## A search among crystals of three elements for a given minimum optical phonon frequency

Among 14 crystals of three elements, a crystal is sought whose minimum optical phonon frequency lies within 5 cm⁻¹ of 95 cm⁻¹. The minimum optical phonon frequency is obtained candidate by candidate from LDA calculations in CP2K. The candidates and their bulk moduli, as known from earlier calculations, are summarised below.

```
candidate	structure	bulk modulus (GPa)
In2SeS	P-6m2	32
Cd2TeS	P-4m2	54
MoAsBr	R3m	61
TiSnSe4	P-3m1	41
MoTeSe	P6_3mc	50
GeBi2Se4	R3m	40
GaBP2	R3m	116
TiSnSe4	P3m1	36
SiSnPb	C2/m	46
In2PBr	R3m	26
Al3SbAs2	P3m1	67
AlIn2Bi3	P3m1	42
YSc2N3	Immm	205
CuPbO2	P4mm	62
```

The choice among the candidates draws on earlier results for crystals of three elements, in which those with a higher bulk modulus mostly also have a higher minimum optical phonon frequency.

The search started from SiSnPb, for which the calculated minimum optical phonon frequency is 15 cm⁻¹. Because the result is too low, a candidate with a higher bulk modulus followed, namely GaBP2 with 116 GPa. The calculated value is 127 cm⁻¹. A straight line through the last two results places the target at a bulk modulus of about 96 GPa. Of the remaining candidates, Al3SbAs2 comes nearest, at 67 GPa, and it gave 54 cm⁻¹. After three runs, the search is closed without a suitable crystal. The results obtained, read together with the guiding rule, place the required bulk modulus between 67 GPa and 116 GPa. No untried candidate lies within these bounds. The nearest value recorded was 127 cm⁻¹, for GaBP2.